## Finding the strain along [11-20] under uniaxial stress that gives SiGe (P3m1) a target volume per atom

Calculations with LDA in CP2K 2026.2 are used to find out at which strain along [11-20] under uniaxial stress the volume per atom of SiGe (P3m1) equals 20.744 Å³, to within 0.020 Å³. No run can be made at settings other than 0, +1.2, +2.4 and +3.6 %.

A first run is made at 0 %. It gives 20.579 Å³. The current result is too low. Since stretching a crystal usually gives it more volume, the next setting is chosen on the side that corrects this, which is +2.4 %. It gives 20.882 Å³. A straight line through the last two runs reaches the target at about +1.3 %. The nearest available setting is +1.2 %, which gives 20.732 Å³. This result is within the tolerance, so the search ends here.